Problem: which of 12 crystals of space group F-43m has a band gap of 3.026 eV, within 0.200 eV? The band gap is calculated with mBJ in VASP 6.6.1, one candidate at a time. The geometries come from an earlier relaxation with PBEsol.

For each candidate, the mean atomic mass is already available:

| candidate | mean atomic mass (u) |
|---|---|
| CsRbPtI6 | 130.54 |
| BaSrHfTiO6 | 54.73 |
| CsKPdF6 | 43.60 |
| CsRbSnI6 | 122.05 |
| TiNi4GeO8 | 34.52 |
| MgZnGa4O8 | 35.47 |
| CdHgS2 | 94.28 |
| CsNaNiF6 | 36.51 |
| SnSiO4 | 35.13 |
| BaSrZrSnO6 | 53.09 |
| ZrSiO4 | 30.55 |
| ZnGa4CdO8 | 41.76 |

Among crystals of space group F-43m, a higher mean atomic mass has mostly gone with a smaller band gap in earlier results. The search uses this as a guide.

We start with CsRbSnI6. The result is 0.583 eV. Since the value is below the target, we move to a lower mean atomic mass and take BaSrHfTiO6, whose mean atomic mass is 54.73 u. The result is 3.595 eV. Too high. Next is a crystal with a higher mean atomic mass, namely CdHgS2 (94.28 u), which gives 1.434 eV. The search ends without a match. From the results so far and the rule that guided the search, the wanted crystal should have a mean atomic mass between 54.73 u and 94.28 u, but none of the untried candidates falls in that interval. The closest result was that of BaSrHfTiO6, at 3.595 eV.